For CrCl3 (single layer) I look for the share of Cl replaced by I that brings the lattice parameter a to 6.273 Å, give or take 0.050 Å, using PBE in VASP 6.6.1. I can only run the calculations at 0, 16.7, 66.7, 83.3 and 100 %.

First run at 83.3 %: 6.885 Å. The value is above the target, but one point is not enough to know which way to go. At 66.7 % I get 6.751 Å. From a straight line through the last two runs the target should lie at about 7 %. At 0 %, the closest I can use, I get 6.050 Å. The linear estimate from the last two runs is about 21 %. Nearest setting available: 16.7 %. Result: 6.266 Å. Close enough to 6.273 Å. I stop the search after four runs.

All runs described above are listed below in the order I made them.

| share replaced (%) | a (Å) |
|---|---|
| 83.3 | 6.885 |
| 66.7 | 6.751 |
| 0 | 6.050 |
| 16.7 | 6.266 |